## Determination of the pressure giving a set density for WMoO4 (Cm)

For WMoO4 (Cm), which pressure gives a density of 8.50 g/cm³ within 0.02 g/cm³? Calculations with PET-OMat-S+D3(BJ) in UPET decide. Runs can be made only at 0, 1.5, 3 and 4.5 GPa.

First result, at 0 GPa, is 8.17 g/cm³. Result so far: too low. Known relation: pressure raises the density. Next setting accordingly: 3 GPa. Value: 8.50 g/cm³. The target is 8.50 g/cm³, and this result is within the tolerance. Total: two runs.